For BeO (P4_2/mnm), the aim is a mean nearest-neighbour distance of 1.548 Å, within 0.003 Å, by adjusting the thickness of a film with (101) faces. Each run is calculated with PBEsol in the unnamed code. Calculations are available only at 4.6, 7, 9.3 and 11.6 Å.

A first calculation at 9.3 Å gives 1.564 Å. Since the value is too high and one run leaves the direction open, the next run is at 7 Å, giving 1.548 Å. This lies within the tolerance, and the search ends after two runs.